Screening films with (11-20) faces for a crystal with a given electron affinity

Which of 11 films with (11-20) faces has an electron affinity of 3.685 eV, within 0.030 eV? We calculate the electron affinity one candidate at a time with PBEsol in VASP. The candidates and their band gap, as found in earlier calculations, are these:

| candidate | crystal structure | film | band gap (eV) |
|---|---|---|---|
| GaInBiSb(11-20) | R3m | 4.5 Å | 0.88 |
| GaInSb2(11-20) | – | 9 Å, Sb at the surface | 0.91 |
| VInC2(11-20) | R3m | 6.8 Å | 0.19 |
| MgAlGaO4(11-20) | R3m | 7.9 Å | 2.48 |
| NaBiSeS(11-20) | R3m | 6.1 Å | 0.71 |
| Ga2InBiSb2(11-20) | P3m1 | 8.9 Å | 0.43 |
| Ga2In3As2P3(11-20) | R3m | 4.1 Å | 1.65 |
| Al2Ga2InSb5(11-20) | R3m | 4.4 Å | 1.15 |
| KTiSe2(11-20) | R3m | 3.7 Å | 0.26 |
| MgZnSe2(11-20) | P3m1 | 10.2 Å | 2.26 |
| Li3AgPCl(11-20) | R3m | 3.5 Å | 1.29 |

Among films with (11-20) faces, a larger band gap has mostly gone with a smaller electron affinity in earlier results, and this guides which candidate we try. First up is GaInBiSb(11-20), which gives 3.770 eV. The last value is too high. A larger band gap points to GaInSb2(11-20), at 0.91 eV, which gives 3.880 eV. With GaInSb2(11-20), the value moved the wrong way despite the guide, which shows that the band gap does not decide everything. We carry on. With the result too high, a larger band gap was called for, and Al2Ga2InSb5(11-20) (1.15 eV) came next, giving 3.807 eV. A linear estimate based on the last two results gives a band gap of about 1.55 eV. The closest remaining candidate, Ga2In3As2P3(11-20) with 1.65 eV, gives 3.699 eV. That matches the target within the tolerance. This crystal is the one we were looking for.